### Locating the pressure at which AlBN2 (Amm2) reached the desired lattice parameter b

For AlBN2 (Amm2), the aim was to find the pressure at which the lattice parameter b came to 5.8735 Å, to within 0.0200 Å. This was done by calculations with rev-vdW-DF2, using Quantum ESPRESSO 7.5. Only the settings 0, 1, 2 and 4 GPa were open to calculation.

The first run, at 1 GPa, gave 5.9913 Å. The value obtained so far was too high. Since pressure usually shortens the lattice parameters, the next run used 4 GPa, which gave 5.6593 Å. A linear estimate from the last two runs placed the target near 2.1 GPa. The run was made at the nearest available setting, 2 GPa, and gave 5.8621 Å. The run at 2 GPa, with 5.8621 Å, met the target. In all, three runs had been made.